### Searching among crystals that contain chromium for a target elastic constant C44

The task is to find, among 14 crystals that contain chromium, one whose elastic constant C44 is 241.46 GPa to within 8.00 GPa. Each candidate is calculated in turn with PBEsol in VASP. Before starting, it helps to look at what is already known. The volume per atom of each candidate has been calculated before and is given below.

| candidate | structure | volume per atom (Å³) |
|---|---|---|
| Cr3GaO | Pm-3m | 10.84 |
| Cr3Si | Fm-3m | 11.21 |
| CrC | WC type | 8.05 |
| Cr3InN | Pm-3m | 11.61 |
| CrMoC2 | P4/mmm | 9.44 |
| BaCrO3 | cubic perovskite | 11.72 |
| CrSi2 | P6_222 | 11.59 |
| Cr2B | I4/mcm | 9.12 |
| Nb2Cr2CN | P4mm | 11.09 |
| ZrCr2 | cubic Laves | 14.58 |
| CrB3 | R-3m | 7.77 |
| CaCrO4 | I4_1/amd | 13.53 |
| Cr6InSi | Pm-3 | 12.28 |
| Cr3GaP | Pm-3m | 15.09 |

Among crystals that contain chromium, a larger volume per atom has mostly gone with a lower elastic constant C44 in earlier results. This tells us where to look first.

Our first calculation is for CrMoC2, with a result of 116.24 GPa. Since we are below the target, we move to a smaller volume per atom. The candidate is CrB3 (7.77 Å³), and it gives 238.20 GPa. This crystal meets the target of 241.46 GPa within the tolerance, so it is the one we were looking for. The search took two runs.